## Setting the volume per atom of W3MoSe8 (Imm2) through the biaxial strain in the (001) plane

At what biaxial strain in the (001) plane does the volume per atom of W3MoSe8 (Imm2) come to 19.39 Å³, within 0.03 Å³? The runs below, done with GFN1-xTB in tblite 0.8.0, answer this. I should say that runs are possible at -1, -0.5, 0, +0.5 and +1 % and at nothing in between.

The first run, at 0 %, gave 19.04 Å³.

The value so far is too low. Since stretching a crystal usually gives it more volume, the next setting belongs on the side that corrects this, so I tried +1 %, which gives 19.38 Å³. That meets the target within the tolerance, so there was no need to go further. In all, the search used two runs.